Using PBEsol in VASP 6.6.1, we looked for the biaxial strain in the (001) plane at which the Fermi velocity of Co2NiPt (P4/mmm) equals 3.395 ×10⁵ m/s to within 0.009 ×10⁵ m/s. The settings open to us are -2.4, -1.6, -0.8 and 0 %, and no runs are possible in between.

A first run at 0 % comes out at 3.285 ×10⁵ m/s. Since the extreme setting we began with gave a value that was too low, the search could only proceed in one direction. Running −1.6 % next gave 3.395 ×10⁵ m/s. The result is within the tolerance, which completes the search after two runs.